A worked search: matching a target Debye temperature among crystals that contain niobium

Which of 11 crystals that contain niobium has a Debye temperature of 738.12 K, within 10.00 K? We calculate the Debye temperature with PET-OMAD-S in UPET, one candidate at a time.

The table below lists the volume per atom of each candidate, taken from earlier calculations.

| candidate | structure | volume per atom (Å³) |
|---|---|---|
| Hf3NbC4 | Pm-3m | 11.9 |
| TiNbAl10 | R-3 | 15.9 |
| TaNbV4N6 | Amm2 | 9.1 |
| Nb3Al5 | Pmmm | 16.1 |
| NbMo2B6 | R-3m | 8.8 |
| TaNbNi2 | P4/mmm | 13.9 |
| Ba2YNbO6 | Fm-3m | 14.9 |
| Ta4Nb2N3 | C2/m | 13.1 |
| Ti2NbMoSi4 | Pmm2 | 14.7 |
| TiNbSi4 | F222 | 14.1 |
| TiNbCN | I-4m2 | 10.3 |

For crystals that contain niobium, earlier results suggest that a larger volume per atom usually goes with a lower Debye temperature. This helps us decide which candidate to try.

To begin, we take Hf3NbC4, which gives 539.58 K.

Since the value falls short, we look for a smaller volume per atom. NbMo2B6 has 8.8 Å³, and its result is 767.28 K.

A linear estimate from the last two results suggests a volume per atom of about 9.2 Å³. Among the crystals still left, TaNbV4N6 is nearest, at 9.1 Å³. Its result is 741.95 K.

This lies within the tolerance, so the search ends with this crystal.